## Matching a wanted maximum zone-centre phonon frequency without LO shift within a set of crystals that contain strontium

Which of these 9 crystals that contain strontium has a maximum zone-centre phonon frequency without LO shift of 649 cm⁻¹, within 20 cm⁻¹? To find out, we calculate the maximum zone-centre phonon frequency without LO shift candidate by candidate, with PET-OMat-S in UPET 0.3.1. The table below summarizes the mean nearest-neighbour distance of each candidate, taken from earlier calculations.

| candidate | structure | mean nearest-neighbour distance (Å) |
|---|---|---|
| Sr2CdMoS6 | I4/m | 2.56 |
| SrTiO3 | R3m | 2.06 |
| SrHfO3 | cubic perovskite | 2.24 |
| Sr2MnSnO6 | P4/mmm | 2.12 |
| Sr2VAlO6 | P4/mmm | 2.05 |
| SrCaTiFeO6 | F-43m | 2.11 |
| Sr2CuI2Cl4 | I4/mmm | 2.61 |
| NaSr2SiI | P4mm | 3.07 |
| SrCdP | P-6m2 | 2.88 |

In earlier results for crystals that contain strontium, crystals whose mean nearest-neighbour distance is larger mostly have a maximum zone-centre phonon frequency without LO shift that is lower. This gives us a reasonable order in which to try the candidates.

The first candidate is Sr2CdMoS6, and its maximum zone-centre phonon frequency without LO shift comes out as 368 cm⁻¹. We are below the target, and a crystal with a smaller mean nearest-neighbour distance comes next: SrTiO3, at 2.06 Å. Its result is 543 cm⁻¹. That lies below the target, so we look for a smaller mean nearest-neighbour distance. The choice is Sr2VAlO6, whose mean nearest-neighbour distance is 2.05 Å, and the result is 683 cm⁻¹. So the search ends without a match. Taking the results so far together with the rule that guided the search, the crystal we want should have a mean nearest-neighbour distance between 2.05 Å and 2.06 Å, yet none of the candidates we have not tried falls in that range. The closest we came was Sr2VAlO6, at 683 cm⁻¹.